The minimum direct gap was to come to 2.2 eV, within 0.1 eV, for one of 9 single layers that contain sulfur. The candidates were calculated singly with rSCAN in VASP. The candidates, with their mean nearest-neighbour distance from earlier calculations, were as follows.

<table>
<tr><th>candidate</th><th>mean nearest-neighbour distance (Å)</th></tr>
<tr><td>InBiTe2S</td><td>2.8790</td></tr>
<tr><td>PtS2</td><td>2.3878</td></tr>
<tr><td>HfS2</td><td>2.5382</td></tr>
<tr><td>GaS</td><td>2.3314</td></tr>
<tr><td>InSbTe2S</td><td>2.8515</td></tr>
<tr><td>SnS2</td><td>2.5722</td></tr>
<tr><td>BiSbS3</td><td>2.7378</td></tr>
<tr><td>TiS2</td><td>2.4203</td></tr>
<tr><td>MoS2</td><td>2.4030</td></tr>
</table>

The candidates were ordered using earlier results for single layers that contain sulfur: in those, a larger mean nearest-neighbour distance mostly meant a smaller minimum direct gap. First, BiSbS3 was calculated: 1.5 eV. The value was below the target. A smaller mean nearest-neighbour distance was needed, and HfS2, at 2.5382 Å, gave 2.4 eV. A linear estimate from the last two results pointed to a mean nearest-neighbour distance of about 2.5826 Å. The nearest remaining candidate was SnS2 (2.5722 Å), which gave 2.2 eV. This crystal met the target within the tolerance, so the search ended here.